An electron affinity of 1.2 eV, to within 0.1 eV, is sought among 9 films with (110) faces. Each candidate in turn is calculated with HSE06@PBE in GPAW. All crystal structures were relaxed beforehand with PBEsol. Previous calculations give the band gap for each of the candidates. These values are set out in the table that follows.

| candidate | crystal structure | film | band gap (eV) |
|---|---|---|---|
| NbGaO4(110) | C2/m | 10.8 Å | 5.4 |
| InAgS2(110) | I-42d | 8.2 Å | 2.2 |
| NaCl(110) | rock salt | 11.9 Å | 5.7 |
| Cs2SiF6(110) | Fm-3m | 9.4 Å | 8.5 |
| HfSnS4(110) | Imma | 7.7 Å | 1.8 |
| LiI(110) | rock salt | 8.4 Å | 4.6 |
| GaAs(110) | zinc blende | 8.0 Å | 1.6 |
| BeTe(110) | zinc blende | 17.8 Å | 2.2 |
| CsBrF(110) | I4/mmm | 12.1 Å | 3.9 |

Earlier results for films with (110) faces show that those with a larger band gap mostly have a smaller electron affinity. This trend, which holds for films with (110) faces, guides the choice of candidates. The first calculation, for LiI(110), yields 1.8 eV. This is too high, so the next candidate has a larger band gap: NaCl(110), with 5.7 eV. It gives 1.6 eV. On a straight line through the two latest results, the target corresponds to a band gap of about 7.9 eV. Among the remaining candidates Cs2SiF6(110) is nearest, with 8.5 eV. Its value is 1.2 eV. The search therefore ends here, after three runs, with this crystal as the answer.